Aim of this series: the biaxial strain in the (100) plane giving PdSn (Pnma) a mean nearest-neighbour distance of 2.7058 Å within 0.0006 Å, found from runs with PBEsol in CP2K. We could run the calculations at -2, -1, 0, +1 and +2 %, and at no other settings.

Started at 0 %. Result: 2.6961 Å. Since the value was too low and one run gave no direction, the next run was placed at -2 %. Result: 2.7058 Å. The result lay within the tolerance, so the search stopped there.